Our aim is a density of 7.112 g/cm³ for Zr2HfGeO8 (P-4m2), within 0.020 g/cm³, by choosing the pressure. We find the right setting through PBE calculations done with VASP 6.6.1. Calculations can be run only at the settings 0, 2.5, 5 and 10 GPa.

The first run, at 0 GPa, gives 6.903 g/cm³. We know that pressure raises the density. With the current value too low, this points to 5 GPa as the next setting, and the run there gives 7.116 g/cm³. The result is within the tolerance of the target value, so no further runs are needed. In total the search took two runs. If we interpolate between the runs, the value 7.112 g/cm³ itself lies at about 4.91 GPa.